The biaxial strain in the (0001) plane required for NiO2 (P-3m1) to have a minimum direct gap of 1.36 eV, within a tolerance of 0.01 eV, is found through a series of r2SCAN calculations in GPAW. All structures had been relaxed with PBE+D3(BJ) prior to the calculations reported here. Runs can be carried out at -1, -0.5, 0, +0.5 and +1 %, and at no other setting.

The opening run is made at 0 % and gives 1.43 eV.

To learn which way to move from a value above the target, a second calculation is carried out at +0.5 %. It gives 1.40 eV.

Following a straight line through the two latest results leads to about +1.17 %. The nearest setting, +1 %, produces 1.36 eV.

This is within the tolerance, and the search ends after three runs.